Using UPET and PET-MAD-S 1.6, we sought the biaxial strain in the (100) plane at which the mean nearest-neighbour distance of RhIrO4 (Cmmm) comes to 1.9574 Å, with a tolerance of 0.0020 Å. The calculations are limited to -2, -1, 0, +1 and +2 %.

At 0 %, the starting value is 1.9468 Å. +2 % is run next, because the value is too low and stretching a crystal usually moves its atoms apart. It gives 1.9684 Å.

From a straight line through the last two runs, the estimate is +1.0 %. The run at +1 %, nearest to it, gives 1.9575 Å. The result is within tolerance, which ends the search after three runs.

All runs, in the order made:

| strain (%) | mean nearest-neighbour distance (Å) |
|---|---|
| 0 | 1.9468 |
| 2 | 1.9684 |
| 1 | 1.9575 |